Find the volume per atom for which the pressure of CeO2 (fluorite) equals -0.1 GPa, within 0.2 GPa. The calculations use r2SCAN+D4 and run in VASP. The runs can be done at 12.783, 13.05, 13.194, 13.316, 13.355, 13.582 and 13.848 Å³. No other settings are possible.

Start with 13.194 Å³. The calculation returns 1.6 GPa. The value so far is too high. We know that a smaller volume means a higher pressure. So the next setting is 13.582 Å³, on the side this points to. It gives -3.9 GPa. Draw a straight line through the last two results. It meets the target near 13.314 Å³. We run at 13.316 Å³, the closest setting. The result is -0.2 GPa. That is within the tolerance, and no further run is needed.